Which of 10 crystals of four elements has a volume per atom of 21.0 Å³ within 0.5 Å³? Candidates calculated in turn with MACE-MPA-0 using MACE.

Candidates with their known mean atomic mass:

```
candidate    structure  mean atomic mass (u)
NaLaZr2O6           Cm                  44.0
MgTi4MnO8        F-43m                  28.5
SiGe2SnO8         Imm2                  35.0
Li2TiCoO4           Cm                  23.1
Zr3Hf3C2N2         R32                  86.1
BaCaTi2O6         Amm2                  36.9
Mg4SiGeO8        F-43m                  23.3
Ni2Pd4GeSn2         Pm                  94.8
Cs2InCuBr6       Fm-3m                  92.4
Ag2WSnS6            R3                  71.1
```

The choice of candidates relies on earlier results for crystals of four elements, in which a higher mean atomic mass has mostly come with a larger volume per atom.

First candidate: MgTi4MnO8. Volume per atom: 11.4 Å³. This is too low, so the next candidate has a higher mean atomic mass: Ag2WSnS6, with 71.1 u. It gives 21.3 Å³. Result for Ag2WSnS6: 21.3 Å³. Within tolerance. Search ends.